PBE calculations in the unnamed code locate the biaxial strain in the plane normal to [111] that gives K2S (antifluorite) a minimum direct gap of 2.45 eV, within 0.01 eV. The available runs cover -2.08, -1.67, -0.83, -0.42, 0, +0.42, +0.83, +1.25, +1.67 and +2.5 % and no settings in between.

The first run, at 0 %, gives 2.50 eV. The value exceeds the target. A single run gives no direction, so we try +1.25 % next and get 2.43 eV. A linear estimate from the last two results points to roughly +0.89 %, so the next run goes to +0.83 %, the closest available setting, and returns 2.45 eV. This lies within the tolerance around the target of 2.45 eV, so the search stops after three runs.